Which of 11 crystals that contain nitrogen has a density of 11.42 g/cm³, within 0.30 g/cm³? The search answers this by calculating one candidate at a time with PBEsol in VASP. Each candidate appears below with its known mean atomic mass.

```
candidate    structure  mean atomic mass (u)
HfGe5N8           R-3m                    47
CaMg2CdI2N2       Cmm2                    60
B4As3N            Pmm2                    35
ZrHfNbN3         P-3m1                    67
Ru6CN2            P312                    72
HfMoCN             R3m                    75
GaBSbN            Pmm2                    54
La4As3N          Pm-3m                    99
YScGaN3           P3m1                    41
TiWN2             Pmm2                    65
ZrTa2NbN4         P2/m                    75
```

The choice of candidates is guided by earlier results. For crystals that contain nitrogen, those with a higher mean atomic mass mostly have a higher density.

The search starts with TiWN2. The result is 11.11 g/cm³.

This is below the target. The next crystal is ZrHfNbN3, whose mean atomic mass of 67 u is higher. It gives 10.01 g/cm³.

For ZrHfNbN3, the value went the wrong way. The mean atomic mass alone does not decide the outcome. The search continues. With the value too low, the next choice is HfMoCN, whose mean atomic mass of 75 u is higher. The calculation gives 11.48 g/cm³.

The target of 11.42 g/cm³ is reached within the tolerance. This crystal is the answer, found after three runs.